**Search among crystals that contain gallium for a target maximum zone-centre phonon frequency without LO shift**

Which of 9 crystals that contain gallium has a maximum zone-centre phonon frequency without LO shift of 178.8 cm⁻¹ within 20.0 cm⁻¹? Candidates are calculated one after the other with PBEsol in the unnamed plane-wave code.

Values of volume per atom for each candidate, from earlier calculations, are listed below.

| candidate | structure | volume per atom (Å³) |
|---|---|---|
| GaIn3Te4 | Cmmm | 28.07 |
| Ga4SbAsP2 | I-42m | 22.65 |
| Al3GaInAs5 | R3m | 23.82 |
| Sc4GaInN6 | Pm | 11.12 |
| Al4GaN5 | R-3m | 8.50 |
| MnGaNi2 | Heusler | 11.64 |
| GaCuHg2Se4 | I-4 | 24.86 |
| AlGa2In2P5 | R3m | 22.23 |
| Ga4In3Sb7 | R3m | 31.18 |

Among crystals that contain gallium, a larger volume per atom has mostly been found together with a lower maximum zone-centre phonon frequency without LO shift in earlier results. This trend is used to select candidates. Starting with Sc4GaInN6, the result is 648.0 cm⁻¹. Too high. Moving to a larger volume per atom, the next run is GaIn3Te4 (volume per atom 28.07 Å³), with a result of 129.5 cm⁻¹. From a straight line through the two most recent results, the target lies at a volume per atom of about 26.46 Å³. The next run is therefore GaCuHg2Se4 (volume per atom 24.86 Å³), giving 238.2 cm⁻¹. The three runs completed do not yield the wanted crystal. Taken together with the search rule, they bound its volume per atom between 24.86 Å³ and 28.07 Å³. None of the candidates not yet computed has a volume per atom in that interval, so the search stops here. The closest result was GaIn3Te4's, at 129.5 cm⁻¹.